A target volume per atom of 12.88 Å³, with a tolerance of 0.03 Å³, is set for AlCu2Ag (P3m1). The required pressure is located by calculations with PBEsol in VASP. Calculations can be carried out at 0, 2.5, 5 and 7.5 GPa and at no other settings.

A first run is made at 5 GPa and gives 13.07 Å³. Because pressure lowers the volume per atom, and the value so far is too high, the search was moved to 7.5 GPa. A value of 12.87 Å³ was found. The result is close enough to 12.88 Å³, so the search is ended. In total, two runs were made.